A prescribed strain normal to the plane for MgHgSe2 (R3m) and the biaxial strain in the (0001) plane required to reach it

For MgHgSe2 (R3m), the biaxial strain in the (0001) plane is sought at which the strain normal to the plane amounts to 0.72 %, with a tolerance of 0.10 %. Calculations with PBE in Quantum ESPRESSO serve to find it. The settings open to calculation are restricted to -1.6, -0.8, +0.8 and +1.6 %.

A value of 1.36 % results from the first run, at -1.6 %. The value obtained so far is too high. Since a crystal that is stretched in a plane usually gets thinner across it, the next run is made at -0.8 %, which gives 0.68 %. Since this falls within the tolerance, the search is complete, two runs having been made. If the runs are interpolated, exactly 0.72 % corresponds to about -0.847 %.